### Finding the pressure that gives CsPbCl3 (cubic perovskite) a chosen band gap

The band gap of CsPbCl3 (cubic perovskite) is to reach 1.75 eV within 0.01 eV. The pressure needed is found by calculations with PBEsol in the unnamed plane-wave code. Runs are possible only at -2, -1, 0, 0.3, 0.7, 1.5, 3, 5, 7.5 and 10 GPa.

At 3 GPa the value is 1.35 eV. The result is too low, but a single run does not give the direction. At 0.7 GPa: 1.71 eV.

The last two runs, joined by a straight line, put the target near 0.44 GPa. At 0.3 GPa, the closest setting available: 1.78 eV. No setting meets the target of 1.75 eV. The neighbouring settings 0.3 GPa and 0.7 GPa bracket it, but neither is within tolerance. Closest is 0.3 GPa with 1.78 eV. A linear interpolation reaches the target at about 0.47 GPa.